For Ti2CN (R-3m), the question is which strain along [1-100] under uniaxial stress gives a volume per atom of 10.071 Å³ within 0.010 Å³. It is answered with PBE calculations, run in GPAW 26.7.0. Calculations can be run only at the settings 0, +1.5, +3 and +4.5 %, so the answer has to be taken from among these values.

The first run, at 0 %, gives 9.896 Å³. It is known that stretching a crystal usually gives it more volume. As the value obtained so far is too low, the search moves to +1.5 %, and the result there is 9.982 Å³. A linear estimate from the last two results places the target near +3.1 %, so the next run is at +3 %, the closest setting. It gives 10.071 Å³. The result lies within the tolerance, and the search stops here.